Here is how I found the pressure at which Se2C (Pa-3) has a band gap of 1.97 eV, to within 0.06 eV. All runs were done with r2SCAN+rVV10 in the unnamed plane-wave code. I should add that I can only run the calculations at 0, 1.5, 3 and 6 GPa and at nothing in between.

At 0 GPa, the first calculation came out at 2.61 eV. Since the starting run sat at the extreme end of the range and its result was already too high, the search could only move the other way. I tried 3 GPa next and got 2.12 eV. The value moved toward the target without reaching it, so the next run was at 6 GPa, further in the same direction, and came out at 1.80 eV. No setting reached the target in the end. 3 GPa and 6 GPa are neighbours among the available settings, and 1.97 eV lies between their results, yet neither result falls within the tolerance. The closer of the two is 3 GPa, with 2.12 eV, and a straight line between them reaches the target at about 4.4 GPa.